### Searching bismuth-doped crystals that contain sulfur for a given change in volume per atom

To find which of 10 bismuth-doped crystals that contain sulfur reaches a change in volume per atom of 5.392 % (within 0.200 %), I calculated candidates one after the other using PBE+D3(BJ) in the unnamed plane-wave code. I have listed the distance to the site's neighbours for every candidate below, as known from earlier calculations.

| candidate | crystal structure | defect | mean distance to neighbours (Å) |
|---|---|---|---|
| ReMo3S8 | Pmm2 | Bi-doped, cell of 24 atoms | 2.6223 |
| PtSnSeS3 | P3m1 | Bi-doped, −0.8% biaxial strain in the (0001) plane, cell of 24 atoms | 3.0634 |
| NbWMo2S8 | Cm | Bi-doped, cell of 24 atoms | 2.9377 |
| WMo3Se6S2 | Cm | Bi-doped, cell of 24 atoms | 2.7147 |
| NbSn2Se2S4 | P3m1 | Bi-doped, cell of 36 atoms | 3.0455 |
| TiSn2Se3S3 | P3m1 | Bi-doped, cell of 36 atoms | 2.7508 |
| WMoSe2S2 | P-6m2 | Bi-doped, cell of 24 atoms | 2.8539 |
| MoSeS | Cm | Bi-doped, cell of 24 atoms | 2.7203 |
| PtSnS4 | P-3m1 | Bi-doped, +2% biaxial strain in the (0001) plane, cell of 24 atoms | 2.7148 |
| ZrSn2SeS5 | P3m1 | Bi-doped, cell of 36 atoms | 3.0635 |

To choose, I relied on what earlier results show for bismuth-doped crystals that contain sulfur: where the distance to the site's neighbours is larger, the change in volume per atom is mostly smaller.

The first candidate was Bi-doped ZrSn2SeS5, and its change in volume per atom came out as 0.694 %. Too low, so I picked Bi-doped WMo3Se6S2, whose distance to the site's neighbours of 2.7147 Å is smaller. Its result was 5.167 %. With the result too low, Bi-doped ReMo3S8 came next because of its smaller distance to the site's neighbours (2.6223 Å). It gave 5.273 %. That matches the target of 5.392 %, so the search among the crystals ended here after three runs.